Let's find which biaxial strain in the (001) plane brings the density of CoSi2 (fluorite) to 5.14 g/cm³, within 0.01 g/cm³. The calculations use r2SCAN in VASP 6.6.1. We can only run the calculation at a fixed set of settings, namely -1.2, 0, +1.2 and +2.4 %.

At 0 %, the first calculation comes out at 5.10 g/cm³. The value so far is too low. We know that stretching a crystal usually lowers its density, so the next setting should lie on the side that corrects this. That points to −1.2 %, which gives 5.14 g/cm³. Since this is within the tolerance of the target value, there is no need for another run.